Which of 11 crystals that contain gallium has a formation energy of -0.69 eV/atom, within 0.04 eV/atom? The formation energy is calculated with PBE in SIESTA, one candidate at a time.

Earlier calculations give the volume per atom of each candidate:

| candidate | structure | volume per atom (Å³) |
|---|---|---|
| Al2Ga4PN5 | P3m1 | 12.78 |
| LiZr2GaO6 | P4/mmm | 14.08 |
| BaGaNi2Si | I4mm | 19.83 |
| Sc2GaInSe6 | P-3m1 | 26.74 |
| Mg3Ga2Pt3 | Pmm2 | 16.54 |
| Na6ZnGa2 | C2/m | 27.01 |
| GaBi | NiAs type | 27.55 |
| AlGaIn4N6 | Cm | 14.51 |
| Al2GaIn2P5 | C2 | 23.24 |
| ScGaN2 | P-6m2 | 12.67 |
| AlGaPN | P3m1 | 16.15 |

The choice is guided by earlier results for crystals that contain gallium: where the volume per atom is larger, the formation energy is mostly higher too.

The first candidate is AlGaIn4N6, and its formation energy comes out as -0.32 eV/atom. Above target, so the search moves to a smaller volume per atom: Al2Ga4PN5 at 12.78 Å³ gives -0.71 eV/atom. This crystal is the one sought, matching -0.69 eV/atom. The search ends after two runs.